The task: find the biaxial strain in its plane at which GeSe (single layer) has an electron affinity of 3.54 eV, to within 0.01 eV. Each run is a PBEsol calculation in Quantum ESPRESSO 7.5. The choice is limited to -3, -1.5, 0, +1.5 and +3 %, the only settings at which runs can be made.

Start with −1.5 %: the result is 3.38 eV.

The value is too low. With only one run we cannot yet tell which direction raises it, so a second run follows at +1.5 %: 3.54 eV. That is close enough to 3.54 eV, so we stop.